AlGa2BN4 (P-42m): determination of the biaxial strain in the (001) plane required for a specified mean nearest-neighbour distance

This memo sets out a search for the biaxial strain in the (001) plane giving AlGa2BN4 (P-42m) a mean nearest-neighbour distance of 1.750 Å within 0.001 Å, using PBEsol calculations in Quantum ESPRESSO 7.5. For this study, calculations are possible at 0, +0.75, +1.5 and +2.25 % and at no other setting.

The first run, at 0 %, gives 1.741 Å. The result stands too low, and stretching a crystal usually moves its atoms apart. On that basis +1.5 % is chosen next and gives 1.750 Å. That lies within tolerance, and no further runs are needed.